This search targets an electronic permittivity of 4.2, within 0.2, among 11 crystals of space group C2/m. Each candidate is calculated separately with PBEsol in the unnamed plane-wave code.

For each candidate, the band gap is known from earlier calculations and is listed below.

```
candidate   band gap (eV)
WPb2O5               2.87
MoPb2O5              2.68
GaAlN2               1.73
LaCO                 2.89
Y2ScInN4             0.88
Ba2Nb2O7             4.35
Al2O3                4.54
Sc2Al2InN5           1.73
TaGaO4               4.19
CrPb2O5              1.60
ScAl3Ga2N6           2.87
```

Prior data on crystals of space group C2/m link a larger band gap with a lower electronic permittivity in most cases. This relation directs the search.

1. For Al2O3, the first candidate, the electronic permittivity comes out as 3.2.
2. This is too low, so a crystal with a smaller band gap follows: Ba2Nb2O7, with 4.35 eV. It gives 3.3.
3. Since the value lies below the target, we choose TaGaO4, a crystal with a smaller band gap (4.19 eV). It returns 4.3.

This is the crystal sought, and the search ends after three runs.